Question: which of 8 crystals of space group P3 that contain oxygen has a band gap of 3.4 eV, within 0.1 eV? We calculate the band gap one candidate at a time, using LDA in VASP.

The mean nearest-neighbour distance of every candidate is already known from earlier calculations. Here they are.

| candidate | mean nearest-neighbour distance (Å) |
|---|---|
| Si3SnO8 | 1.6346 |
| Rb4WSeO6 | 2.0993 |
| Cs3RbWSeO6 | 2.1504 |
| Cs4WSO6 | 2.1083 |
| Cs4WSeO6 | 2.1623 |
| Cs2Rb2WSeO6 | 2.1344 |
| Cs4WTeO6 | 2.2077 |
| TiSi3O8 | 1.6260 |

The choice is guided by earlier results for crystals of space group P3 that contain oxygen. They show that a larger mean nearest-neighbour distance mostly comes with a smaller band gap.

For Cs3RbWSeO6, the first candidate, we get 2.2 eV. Below target. The next choice is Si3SnO8, with a smaller mean nearest-neighbour distance of 1.6346 Å. Its result is 3.4 eV. This crystal meets the target of 3.4 eV within the tolerance. We stop here, after two runs.